## Which of the crystals of space group P2_1/c has the wanted band gap

We look among 10 crystals of space group P2_1/c for one whose band gap is 2.0 eV, to within 0.1 eV. Each candidate is calculated separately with PBEsol in VASP 6.6.1.

For every candidate, the formation energy is available from earlier calculations. They are listed below.

| candidate | formation energy (eV/atom) |
|---|---|
| CoCuTe4 | -0.160 |
| SrSc2ZrO6 | -3.286 |
| La2CdSnO6 | -2.507 |
| La2SnPbS6 | -1.241 |
| Na3YF6 | -3.281 |
| KAuCl4 | -0.969 |
| CaSc2ZrO6 | -3.331 |
| BaSc2ZrO6 | -3.277 |
| ZnCuS4 | -0.307 |
| K2Cd2O3 | -1.165 |

Earlier results on crystals of space group P2_1/c link the two properties. Where the formation energy is higher, the band gap is mostly smaller, and this guides which candidate to try.

Starting with CoCuTe4, we get a band gap of 0.0 eV.

Too low. So next a crystal with a lower formation energy: K2Cd2O3, whose formation energy is -1.165 eV/atom. It gives 0.6 eV.

Too low, so we go to a lower formation energy: La2CdSnO6 (-2.507 eV/atom), which gives 1.3 eV.

The result is below the target, so we move to a lower formation energy. Na3YF6 has -3.281 eV/atom and gives 6.6 eV.

Too high. So next a crystal with a higher formation energy: BaSc2ZrO6, whose formation energy is -3.277 eV/atom. It gives 3.2 eV.

So this is where the search stops. Going by the results so far and the rule we used to pick candidates, the crystal we want should have a formation energy between -3.277 eV/atom and -2.507 eV/atom. None of the untried candidates falls in that range. The closest we got was La2CdSnO6's, at 1.3 eV.